Selection of a crystal by mean nearest-neighbour distance from crystals of three elements

Target: a mean nearest-neighbour distance of 2.5652 Å, within 0.0300 Å. Candidates: 10 crystals of three elements. Method: WC in Quantum ESPRESSO 7.5, one candidate per run.

The candidates and their known mean atomic masses:

```
candidate     structure  mean atomic mass (u)
B2SbN             P-4m2                  39.3
YAsO4          I4_1/amd                  38.0
Tl2SnCl6          Fm-3m                  82.2
VIrSi      half-Heusler                  90.4
TiAlN2            P-4m2                  25.7
LaNiC2             Amm2                  55.4
InAlSb2            P3m1                  96.3
In2MoO6        P4_2/mnm                  46.8
ZrNbN2             P3m1                  53.0
CdHg3S4           Pm-3m                 105.3
```

Earlier results for crystals of three elements show that those with a higher mean atomic mass mostly have a larger mean nearest-neighbour distance. This guides the choice of candidates. The calculation for InAlSb2 comes first and yields 2.7075 Å. Too high. A crystal with a lower mean atomic mass is chosen, Tl2SnCl6 (82.2 u), and gives 2.6737 Å. Fitting a straight line to the last two points places the target near a mean atomic mass of 36.9 u. YAsO4, with 38.0 u, is nearest among those left and yields 1.8156 Å. This is too low, so the next candidate has a higher mean atomic mass: LaNiC2, with 55.4 u. It gives 1.8652 Å. The search ended without a match. From the results so far and the search rule, the wanted crystal should have a mean atomic mass between 55.4 u and 82.2 u. No untried candidate lies in that range. Closest result: Tl2SnCl6, with 2.6737 Å.